### The biaxial strain in the (0001) plane needed for a target density in WSi2 (P6_222)

We want the biaxial strain in the (0001) plane at which WSi2 (P6_222) has a density of 10.16 g/cm³, to within 0.03 g/cm³. To find it we run r2SCAN in VASP at several settings. Only -4.5, -3, -1.5 and 0 % are available as settings for a run.

Our first setting is 0 %. It gives 9.98 g/cm³.

The value so far is too low. Since stretching a crystal usually lowers its density, the next setting to try is -1.5 %, which gives 10.18 g/cm³.

That is within the tolerance, so the search ends here.

For exactly 10.16 g/cm³, interpolation between the runs gives about -1.35 %.